**Selecting from films that contain cobalt by their net spin moments per atom**

Among 14 films that contain cobalt, we look for one whose net spin moment per atom comes to 0.410 μB, allowing 0.040 μB. The net spin moment per atom is obtained with RPBE in GPAW, candidate by candidate. For the structures themselves, a prior relaxation with PBEsol was used. As a starting point, the density of states near the Fermi level of each candidate is taken from earlier calculations and shown in the table.

\begin{tabular}{lrrr}
\hline
candidate & crystal structure & film & DOS within 0.2 eV of the Fermi level (states/eV per atom) \\
\hline
Co3Cu2Si4(110) & – & 11 Å, Cu at the surface & 0.562 \\
CoIr2(0001) & CdI2 type & 19.1 Å & 1.250 \\
AlCo3(111) & Cu3Au type & 4.1 Å & 1.080 \\
MnFeCo2B4(010) & – & 8 Å, Mn at the surface & 0.680 \\
Co6Ru(100) & C2/m & 3.9 Å & 1.571 \\
CoCu2(100) & C2/m & 6.1 Å & 0.987 \\
ZnCo2Sn(110) & P4/mmm & 4.3 Å & 1.255 \\
Co3B2C(010) & – & 11 Å, C at the surface & 0.619 \\
CoNiCu(100) & – & 12 Å, Co at the surface & 1.014 \\
CoCu(11-20) & WC type & 12.3 Å & 0.998 \\
Co3Ag2Pd(11-20) & – & 8 Å, Pd at the surface & 1.057 \\
Co3CuAg2(11-20) & – & 8 Å, Cu at the surface & 0.952 \\
CoW(11-20) & WC type & 5.4 Å & 1.090 \\
AlCo3B2(010) & – & 11 Å, Al at the surface & 0.639 \\
\hline
\end{tabular}

For films that contain cobalt, earlier results link a higher density of states near the Fermi level to a larger net spin moment per atom in most cases. The choice of the next candidate follows this rule.

Calculated first, Co3Ag2Pd(11-20) has a net spin moment per atom of 0.933 μB. Above the target as it is, this result calls for a crystal with a lower density of states near the Fermi level. The choice falls on MnFeCo2B4(010), with 0.680 states/eV per atom, which gives 0.506 μB. A straight line through the last two results puts the target at a density of states near the Fermi level of about 0.595 states/eV per atom. Of the crystals left, Co3B2C(010) comes nearest, at 0.619 states/eV per atom, and gives 0.082 μB. According to a straight line through the two most recent results, the target corresponds to a density of states near the Fermi level of about 0.666 states/eV per atom. Of the crystals not yet calculated, AlCo3B2(010), with 0.639 states/eV per atom, lies nearest, and it gives 0.086 μB. No further candidate remains whose density of states near the Fermi level lies between 0.639 states/eV per atom and 0.680 states/eV per atom, the range in which the results so far and the rule of the search locate a crystal with 0.410 μB. The best approach to it was made by MnFeCo2B4(010), at 0.506 μB, and the search is concluded.